The target is a maximum atomic spin moment of 1.15 μB for NbMnP (Pnma), with a tolerance of 0.01 μB, and the setting to be varied is the strain along [010] under uniaxial stress. The calculations are done with PBE in VASP 6.6.1. Only the settings -3, -2, -1 and 0 % are available for the runs.

The initial run is made at -3 % and gives 1.25 μB. With the first run at an extreme setting and its value too high, all remaining choices lay on one side. Of these, -2 % was taken next. Its result was 1.24 μB. The last step went in the right direction but not far enough, so the next run is made further on, at -1 %. It gives 1.21 μB. The change was in the right direction, though too small, and the setting is therefore taken further, to 0 %. The result is 1.15 μB. This is within the tolerance, and the search ends here after four runs.